Calculations with HSE06 in VASP are made one candidate at a time to find which of 11 single layers has an ionisation energy of 9.54 eV, within 0.20 eV. All structures were relaxed with r2SCAN before these calculations.

Values of band gap for all candidates are available from previous calculations:

| candidate | band gap (eV) |
|---|---|
| GeSnO4 | 4.64 |
| PbO | 3.52 |
| Sc2Ge2S5 | 1.45 |
| Sc2Pb2S5 | 1.16 |
| ZrHfSn2Se8 | 1.32 |
| Zr3TiS8 | 1.64 |
| Sc2Sn2S5 | 0.60 |
| SnO2 | 4.38 |
| W2MoS6 | 2.12 |
| PbSb2Te4 | 1.13 |
| ZrSe2 | 1.29 |

Earlier results for single layers show that a larger band gap mostly comes with a higher ionisation energy. This trend guides the choice of candidates. The calculation for Zr3TiS8, chosen first, gives an ionisation energy of 6.88 eV. Too low. Moving to a larger band gap, the next candidate is SnO2 (4.38 eV), with a result of 9.59 eV. The result agrees with the target of 9.54 eV within the tolerance. The search ends with this crystal.